Which of 14 crystals of space group R-3 has a band gap of 3.4 eV? A deviation of up to 0.2 eV is accepted. The band gap is computed with PBE in VASP 6.6.1, for one crystal after another. Each candidate has a formation energy from earlier calculations. These values are collected in the following table.

| candidate | formation energy (eV/atom) |
|---|---|
| Al7CCl12 | -0.877 |
| Li2MgSi2O6 | -2.387 |
| MoPbH2O6 | -1.046 |
| CdCo2Sb2P6O24 | -1.773 |
| ZnIn2SiO6 | -1.745 |
| La2ScAlO6 | -3.411 |
| LuGaO3 | -2.692 |
| La3YO6 | -3.503 |
| ZnIn2GeO6 | -1.469 |
| LiAsO3 | -1.582 |
| NaAuC2N2 | -0.103 |
| TaAg2SbO6 | -1.458 |
| WTeSe6 | 0.011 |
| Ni6Pd | 0.024 |

For crystals of space group R-3, earlier results show a trend. Where the formation energy is higher, the band gap is mostly smaller. The choice of candidates follows this trend. The first candidate is La2ScAlO6. Its band gap comes out as 4.3 eV. The value is too high. LuGaO3 is calculated next, because its formation energy of -2.692 eV/atom is higher. The result is 3.7 eV. The last two results define a straight line in formation energy. This line meets the target near -2.332 eV/atom. Li2MgSi2O6 is nearest to that, at -2.387 eV/atom, and gives 3.5 eV. Its result matches the target of 3.4 eV within the tolerance. This crystal is the one sought.